The strain along [0001] under uniaxial stress is sought at which the electronic permittivity of AlAgO2 (P6_3/mmc) comes to 6.017, to within 0.009. Runs use PBEsol with the unnamed plane-wave code. Calculations are available only at 0, +1, +2 and +3 %.

The first run, at +1 %, gives 6.067.

Above target, direction unknown: a run at +3 % gives 6.204.

A linear estimate through the last two points gives about +0.3 %, so the next run is at 0 %. It yields 6.022.

This value is close enough to 6.017, so no further runs are needed. Total: three runs.

The table that follows lists each run described above, in order.

```
strain (%)	electronic relative permittivity
1	6.067
3	6.204
0	6.022
```